The target was a density of 8.621 g/cm³, within 0.020 g/cm³, for Ni3PtSi2Ge2 (Pm), to be reached by choosing the pressure. The calculations were done with PBE in VASP 6.6.1. The calculations could be set up only at the following settings: 0, 1.5, 3 and 6 GPa.

The first run, at 6 GPa, gave 8.937 g/cm³. The value so far was too high. Since pressure raises the density, the next run used 3 GPa, which gave 8.780 g/cm³. From the last two runs, a linear estimate placed the target near 0.0 GPa. The closest setting that could be used was 0 GPa, where the value was 8.612 g/cm³. The result matched the target of 8.621 g/cm³ within the tolerance, and no further runs were made.